**Identifying a crystal with a chosen effective hole mass among single layers**

Among 8 single layers, the aim is an effective hole mass of 0.155 mₑ (tolerance 0.010 mₑ). Candidates are calculated one by one using rev-vdW-DF2 in VASP. The candidates and their minimum direct gap, as obtained in earlier calculations, are:

```
candidate    minimum direct gap (eV)
W2Te3Se                        1.199
As5P                           0.436
W2TeS3                         1.607
ZrHfSn2S8                      1.537
ScHO2                          3.759
PtMoSnSe6                      0.481
Ge2Sn2TeSe3                    0.728
SnSe2                          1.036
```

Earlier results for single layers show that a larger minimum direct gap mostly goes with a larger effective hole mass, which guides the choice of candidates. Starting with W2Te3Se, we obtain an effective hole mass of 0.460 mₑ. Since the value lies above the target, we choose As5P, a crystal with a smaller minimum direct gap (0.436 eV). It returns 0.165 mₑ. After two runs, this crystal is identified as the one sought.